## Volume per atom of crystals of two elements: search for a target value

Calculations with optB86b-vdW in VASP were made, one candidate at a time, to find which of 13 crystals of two elements had a volume per atom of 17.38 Å³ within 0.70 Å³. The table below lists the known mean atomic mass of each candidate.

| candidate | structure | mean atomic mass (u) |
|---|---|---|
| GeH | P-3m1 | 36.82 |
| FeI2 | CdI2 type | 103.21 |
| GeSe | R3m | 75.80 |
| InTe | rock salt | 121.21 |
| BAs | zinc blende | 42.87 |
| BN | P6_3/mmc | 12.41 |
| BaO2 | I4/mmm | 56.44 |
| AlRu | CsCl type | 64.03 |
| SrMg2 | P6_3/mmc | 45.41 |
| HfTe2 | CdI2 type | 144.56 |
| SnSe | Pnma | 98.84 |
| In2Au | antifluorite | 142.20 |
| TaSe2 | CdI2 type | 112.96 |

For crystals of two elements, a higher mean atomic mass had mostly gone with a larger volume per atom in earlier results, and this was used to decide which candidate to try.

The search began with TaSe2, which gave 21.83 Å³.

Too high, so the search moved to a lower mean atomic mass, choosing SnSe at 98.84 u. It gave 27.02 Å³.

Against the rule of thumb, SnSe took the result further from the target. The mean atomic mass was clearly not the only factor, and the search continued. Being too high, the result pointed to a lower mean atomic mass. SrMg2 (45.41 u) was calculated next and gave 32.39 Å³.

With SrMg2, the result moved away from the target despite its mean atomic mass. The rule of thumb did not hold here, and the search went on. Since the value exceeded the target, GeH, with its lower mean atomic mass of 36.82 u, was taken next, giving 17.64 Å³.

The crystal sought had been found, after four runs.